For LaSi (Cmcm), we seek the share of La replaced by Zr at which the distance to the site's neighbours equals 3.4132 Å within 0.0040 Å, using LAK calculations in VASP. For reference, the available settings are 0, 6.25, 12.5 and 25 %, and no others.

We begin at 12.5 %, which gives 3.4005 Å. The value is below the target, and a single run cannot tell the direction, so we try 0 % next. The result is 3.5077 Å. Between 0 % and 12.5 % the value passes the target, so 6.25 % is tried next and gives 3.4110 Å. With this, the target of 3.4132 Å is reached within the tolerance, and no further runs are needed. An interpolation between the runs places an exact value of 3.4132 Å at roughly 6.11 %.